We look for the pressure that brings the density of WO3 (P6/mmm) to 6.307 g/cm³, with a tolerance of 0.030 g/cm³. Each run uses SevenNet-0 in SevenNet. Only the settings 0, 5, 10 and 20 GPa are available for runs.

Run one uses 0 GPa and returns 6.131 g/cm³. The current value is too low. From physics we know that pressure raises the density, so 10 GPa is the sensible next choice. It yields 6.482 g/cm³. A linear estimate from the last two runs points to about 5.0 GPa. You take the closest setting, 5 GPa, and get 6.313 g/cm³. With this result the search is complete.